**Setting the volume per atom of Mg6ZnCdO8 (P4/mmm) by adjustment of biaxial strain in the (001) plane**

Calculations with PET-MAD-S 1.6 in UPET are used to find the biaxial strain in the (001) plane that brings the volume per atom of Mg6ZnCdO8 (P4/mmm) to 10.00 Å³ within 0.02 Å³. Calculations are available only at the following settings: -0.75, 0, +0.75 and +1.5 %.

The starting point is +0.75 %. The result there is 10.05 Å³. The value so far is too high. Since stretching a crystal usually gives it more volume, the next run uses -0.75 %, which gives 9.86 Å³.

The target falls between the runs at -0.75 % and +0.75 %. The next run is therefore placed at 0 % and gives 9.96 Å³. Although the results for 0 % and +0.75 % enclose the target of 10.00 Å³, neither lies within the tolerance, and no setting between them is available. The closest result is 9.96 Å³, obtained with 0 %. A linear estimate puts the required setting at about +0.33 %.

The following table records all runs described above, in chronological order.

| strain (%) | volume per atom (Å³) |
|---|---|
| 0.75 | 10.05 |
| -0.75 | 9.86 |
| 0 | 9.96 |